The search covers 12 crystals of three elements and looks for an elastic constant C11 of 247.75 GPa ± 10.00 GPa. Each candidate gets its own PET-MAD-S 1.6 calculation in UPET 0.3.1. The mean nearest-neighbour distance of each candidate is known from earlier calculations and appears below.

| candidate | structure | mean nearest-neighbour distance (Å) |
|---|---|---|
| InCuAu2 | Heusler | 2.80 |
| NbSiC | P4/nmm | 1.94 |
| Ag4AsF | R-3m | 2.47 |
| Cu2AuBi | F-43m | 2.86 |
| TaMoC2 | P-6m2 | 2.21 |
| InCu2Au | P-3m1 | 2.67 |
| HfPt4Ge | P-6m2 | 2.65 |
| TaNbN | P4/nmm | 2.23 |
| Hf2GeN4 | I-42d | 1.92 |
| YInN2 | P4/nmm | 2.28 |
| ZrSnS4 | P-4m2 | 2.50 |
| Ga4In3As7 | R3m | 2.49 |

In crystals of three elements, a larger mean nearest-neighbour distance usually comes with a lower elastic constant C11, according to earlier results. The search relies on this.

1. The candidate TaMoC2 goes first and gives 490.52 GPa.
2. The value is too high. Next comes InCuAu2, with a larger mean nearest-neighbour distance of 2.80 Å, and it gives 117.58 GPa.
3. A straight line through the last two results puts the target at a mean nearest-neighbour distance of about 2.59 Å. Of the remaining candidates, HfPt4Ge comes closest (2.65 Å) and gives 247.43 GPa.

This crystal is the one the search looks for, and the search ends after three runs.